# Matching a set density within crystals that contain tin

The search covers 11 crystals that contain tin and seeks a density of 5.597 g/cm³, within 0.100 g/cm³, using PBE+D3(BJ) in VASP 6.6.1 for one candidate after another. The table below gives the known mean atomic mass for all candidates.

| candidate | structure | mean atomic mass (u) |
|---|---|---|
| SnO2 | P4_2/mnm | 50.24 |
| ZrSn4TeSe9 | P3m1 | 93.63 |
| ZrGe2SnS8 | Pmm2 | 50.97 |
| Sn2Se3S | Cm | 84.40 |
| SiSn2O2 | I-4m2 | 59.50 |
| SiSn4Se10 | P-3m1 | 86.18 |
| Sn3TeSeS4 | P3m1 | 76.77 |
| Al4SnC2 | R3m | 35.81 |
| CdSnS2 | R3m | 73.81 |
| SnAs | rock salt | 96.82 |
| GeSn3Se7S | Pm | 84.47 |

The search relies on a trend from earlier results for crystals that contain tin: where the mean atomic mass is higher, the density is mostly higher as well. A calculation for SnAs, the first candidate, gives a density of 6.836 g/cm³. That is too high, so the next candidate has a lower mean atomic mass: CdSnS2, with a mean atomic mass of 73.81 u. It gives 4.562 g/cm³. A straight line through the last two results reaches the target at a mean atomic mass near 84.28 u. Nearest among those left is Sn2Se3S (84.40 u), with a result of 5.641 g/cm³. This matches the target of 5.597 g/cm³, and the search ends after three runs.